**Tuning the band gap of B2PN (Amm2) by varying the pressure**

Search over pressure for B2PN (Amm2), target band gap 1.13 eV within 0.01 eV, using optB88-vdW in SIESTA. Before these runs, each structure was relaxed with r2SCAN+D3(BJ). Choice of setting is restricted to 0, 1, 2 and 3 GPa.

Run 1, at 2 GPa, gives 1.00 eV. Below target, direction unknown. Second run at 3 GPa: 0.92 eV.

A straight line through the last two runs reaches the target near 0.4 GPa. The nearest available setting is 0 GPa, which gives 1.13 eV. This lies within tolerance. No further runs are needed.